To find the biaxial strain in the (100) plane that gives GaCuW2O8 (C2/c) a mean nearest-neighbour distance of 1.8905 Å (within 0.0007 Å), I ran VASP with PBEsol at several settings. Keep in mind that the settings are limited to -2, -1, 0, +1 and +2 %.

I started at 0 %. That gave 1.8868 Å. The value so far is too low. We know that stretching a crystal usually moves its atoms apart. So I tried +2 % next. It gives 1.8942 Å. From the last two runs, a linear estimate gives roughly +1.0 %. So I ran +1 %, the nearest setting. That gave 1.8905 Å. This lies within the tolerance of the target. The search took three runs.